For In4SbAsP2 (Pmm2), we vary the share of In replaced by Al and calculate the Debye temperature with PET-MAD-S 1.6+D3(BJ) in UPET 0.3.1 until it meets 399 K, within 8 K. Our setup supports runs at 0, 25, 50, 75 and 100 % only.

We start at 75 % and obtain 342 K.

Too low, and with only one run the right direction is unclear, so we probe 50 %, which returns 301 K.

The direction of the last step is wrong. A run on the other side, at 100 %, yields 399 K.

That is within the tolerance, which ends the search after three runs.